The goal is a lattice parameter a of 4.0050 Å for In2SeS (Pmn2_1), with a tolerance of 0.0040 Å. We vary the pressure and calculate each case with PBE in VASP 6.6.1. Not every setting can be computed. The runs are limited to 0, 2, 4 and 6 GPa.

At 4 GPa, the starting point, the value comes out as 4.0355 Å. Here the result is too high. Since pressure usually shortens the lattice parameters, we can tell where to look rather than guess. The next run uses 6 GPa, and it yields 4.0029 Å.

The result lies within the tolerance, so no further runs are needed. Between the runs, an interpolation places exactly 4.0050 Å at about 5.87 GPa.